The task is to find, among 10 crystals that contain oxygen, one whose shear modulus is 90 GPa, within 2 GPa. Candidates are calculated one after another with SevenNet-0 in SevenNet.

We start from the formation energy of each candidate, known from earlier calculations:

```
candidate  structure  formation energy (eV/atom)
ScInCu2O4       C2/m                      −1.788
GaAgSn2O6         R3                      −1.371
Nb3SbO10          Cm                      −2.187
Sr2NbBiO6       Amm2                      −2.406
HfNbSi2O8        I-4                      −2.821
Ca2NbSnO6     P4/mmm                      −2.393
Lu2ScAlO6         R3                      −3.468
HfO2          P2_1/c                      −3.594
YInSiGeO7         P1                      −2.460
LuGaO3           R-3                      −2.730
```

For crystals that contain oxygen, earlier results show that the shear modulus is mostly lower where the formation energy is higher. We let this guide the search. Candidate one: Lu2ScAlO6. Result: 78 GPa. The result is below the target, which points to a crystal with a lower formation energy. For HfO2, with a formation energy of −3.594 eV/atom, the value obtained is 91 GPa. This is the crystal we were looking for, so the search ends here.